Density of Ga2InN3 (I-4m2) as a function of biaxial strain in the (001) plane

At which biaxial strain in the (001) plane does the density of Ga2InN3 (I-4m2) reach 6.61 g/cm³, within 0.01 g/cm³? We answer this with PBEsol calculations in VASP. Runs are restricted to -2, -1, 0, +1 and +2 %, and no other settings can be requested.

At 0 %, the calculation gives 6.49 g/cm³. The current result is too low, and stretching a crystal usually lowers its density. The search therefore moves to -1 % and obtains 6.55 g/cm³. A straight line through the two latest runs hits the target near -2.0 %, so the next run is at -2 %. It gives 6.61 g/cm³. This meets the target of 6.61 g/cm³ within tolerance, and the search ends after three runs in total.

Below is the full list of runs described above, in chronological order.

```
strain (%)  density (g/cm³)
0                      6.49
-1                     6.55
-2                     6.61
```